We asked at which pressure the electronic permittivity of HfBrN (Pmmn) reaches 6.21, to within 0.04, and answered this with PBE+D3(BJ) calculations in VASP. Only the settings 0, 2, 4, 6 and 8 GPa are accessible in these calculations.

Starting at 0 GPa, we obtain 5.41. Because the first run was made at an extreme setting and its value came out too low, the search can move in one direction only. With 2 GPa, the result is 5.72. Fitting a straight line to the last two points gives an estimate of about 5.2 GPa. The next run is at the nearest available setting, 6 GPa, and gives 6.09. A straight line through the last two runs reaches the target at about 7.3 GPa. The nearest available setting is 8 GPa, which gives 6.23. With this, the target of 6.21 is met within the tolerance, and the search is finished after four runs.